The question was which of 10 crystals that contain selenium comes to a degree of spin polarisation near the Fermi level of 27 %, within 3 %. I calculated the degree of spin polarisation near the Fermi level one candidate at a time with LDA in FLEUR MaX-R8.1. I should add that the structures used here had already been relaxed with PBEsol.

Below is a table of the candidates with their mean atomic mass, known in advance.

\begin{tabular}{lrr}
\hline
candidate & structure & mean atomic mass (u) \\
\hline
VAgSeO & Pmm2 & 63.4 \\
CdCoSe2 & R3m & 82.3 \\
CrSe & NiAs type & 65.5 \\
CaMn2Se3 & P-3m1 & 64.5 \\
MnHgSeS & R3m & 91.6 \\
Pr2SeO2 & P-3m1 & 78.6 \\
Li2VSe2 & P-4m2 & 44.6 \\
Li2CrSe2 & P-4m2 & 44.8 \\
Li2CoSe2 & P-4m2 & 46.2 \\
Fe2TeSe & P-6m2 & 79.6 \\
\hline
\end{tabular}

The choice was guided by earlier results for crystals that contain selenium, where those with a higher mean atomic mass mostly have a lower degree of spin polarisation near the Fermi level.

I started with VAgSeO, whose degree of spin polarisation near the Fermi level came out at 33 %.

Since the result was above the target, I moved to CrSe, with a higher mean atomic mass of 65.5 u, and got 18 %.

The value fell short, so I went on to CaMn2Se3, whose mean atomic mass of 64.5 u is lower. It came out at 27 %.

This is therefore the crystal the search was meant to find, reached after three runs.